The goal is an ionisation energy of 8.2 eV, within 0.1 eV, among 9 films that contain germanium. We calculate candidates one by one with PW91 in VASP. The crystal structures used here are relaxed beforehand with PBE. Previous calculations supply the band gap for all candidates. We list them here.

| candidate | crystal structure | film | band gap (eV) |
|---|---|---|---|
| GeO2(001) | P4_12_12 | 9.1 Å | 1.9 |
| GeSe2(010) | Fdd2 | 22.1 Å | 1.1 |
| GeSn(110) | zinc blende | 6.6 Å, H-capped | 0.8 |
| Si3GeC2(100) | C2 | 10.2 Å | 0.2 |
| Mg2Ge(111) | antifluorite | 11.1 Å | 0.6 |
| SiGeO4(100) | Cmmm | 6.1 Å | 3.1 |
| SiGe5(100) | Imm2 | 8.1 Å, H-capped | 1.0 |
| SiGe3(10-10) | P6_3mc | 7.0 Å, H-capped | 1.0 |
| SnGeSiC(11-20) | P3m1 | 7.5 Å | 0.2 |

Earlier results for films that contain germanium suggest a rule of thumb. If the band gap is larger, the ionisation energy is mostly higher as well, and this steers the search.

First comes Mg2Ge(111), with a result of 3.3 eV. The value falls short, and SiGeO4(100) (band gap 3.1 eV, which is larger) comes next, giving 8.2 eV. This crystal matches the target of 8.2 eV, and the search ends.